## Search for a target net spin moment per atom among crystals that contain samarium

Which of 9 crystals that contain samarium has a net spin moment per atom of 3.25 μB, within 0.06 μB? To answer this, the net spin moment per atom is computed with PBE, using VASP 6.6.1, for one candidate at a time.

Earlier calculations give the density of states near the Fermi level of each candidate, as listed in the following table.

| candidate | structure | DOS within 0.2 eV of the Fermi level (states/eV per atom) |
|---|---|---|
| SmFe2Sb2 | I4/mmm | 2.015 |
| SmAl2Pd2 | I4/mmm | 1.997 |
| SmGa3Cu | I-4m2 | 1.797 |
| SmGa2Pd2 | I4/mmm | 1.990 |
| SrSm | R-3m | 4.500 |
| SmY2ClO4 | P4/mmm | 0.601 |
| LaSmCrGa6 | F-43m | 1.256 |
| SmGa3Pt | I-4m2 | 1.869 |
| SmTiSO2 | P4/mmm | 1.603 |

Earlier results for crystals that contain samarium indicate that the density of states near the Fermi level and the net spin moment per atom mostly rise together. Candidates with a higher density of states near the Fermi level are therefore expected to have a larger net spin moment per atom. The first candidate is SmGa3Pt, whose net spin moment per atom comes out as 1.16 μB. The value falls short of the target. The next choice is SrSm, which has a higher density of states near the Fermi level of 4.500 states/eV per atom, and the calculation gives 3.28 μB. Since this result is within the tolerance of the target value, the search among the candidates is complete.